**Screening crystals that contain germanium by effective hole mass**

We search 8 crystals that contain germanium for an effective hole mass of 2.3 mₑ, within 0.1 mₑ, using vdW-DF-cx calculations in VASP 6.6.1, one candidate after another. The crystal structures were relaxed beforehand with PBE, a different method from the one used for these values.

Before starting, look at the band gap of the candidates, which earlier calculations provide:

| candidate | band gap (eV) |
|---|---|
| Mg2TiGeO6 (R3) | 3.133 |
| Mg2SiGeO6 (R3) | 4.453 |
| Hf3Si2Ge2SnO16 (Pmm2) | 1.615 |
| Si2Ge (Cm) | 0.372 |
| MgGeO2 (C2/m) | 2.424 |
| Si9Ge (I-4m2) | 0.504 |
| HfSi2Ge2Sn3O16 (Pmm2) | 1.491 |
| Mg2GeSnO6 (R3) | 3.001 |

Earlier results for crystals that contain germanium show that those with a larger band gap mostly have a larger effective hole mass, and this guides the choice.

The first candidate is Si9Ge, with an effective hole mass of 0.2 mₑ.

With the value below the target, Mg2SiGeO6 is chosen for its larger band gap of 4.453 eV. It yields 2.2 mₑ.

The search among the candidates therefore ends with this crystal, whose result lies within the tolerance.